Sought: the pressure at which TaWAs2Cl2 (P-6m2) has a density of 8.971 g/cm³, within 0.060 g/cm³. Calculated with PBE+D3(BJ) in VASP. Calculations can be run at 0, 2, 4, 6 and 8 GPa only.

The first run, at 0 GPa, gives 8.822 g/cm³.

So far the result is too low, and because pressure raises the density, the search moves to 2 GPa: 9.111 g/cm³.

No setting meets the tolerance. The target of 8.971 g/cm³ lies between the results for the neighbouring settings 0 GPa and 2 GPa, but neither is close enough. The closer is 2 GPa, with 9.111 g/cm³. A straight line between the two reaches the target at about 1.0 GPa.